The search concerns ZnGeN2 (R-3m): which biaxial strain in the (0001) plane gives a density of 7.801 g/cm³, within 0.020 g/cm³? It is carried out with PET-MAD-S 1.6+D3(BJ) in UPET 0.3.1. Runs are restricted to the settings -3.6, -2.4, -1.2 and 0 %.

The first run is made at 0 %. Result: 7.354 g/cm³. So far the result is too low. It is known that stretching a crystal usually lowers its density. The next setting was therefore -2.4 %, which gave 7.644 g/cm³. A straight line through the last two runs reaches the target at about -3.7 %. The nearest available setting, -3.6 %, gives 7.797 g/cm³. This is close enough to the target. The search was completed in three runs.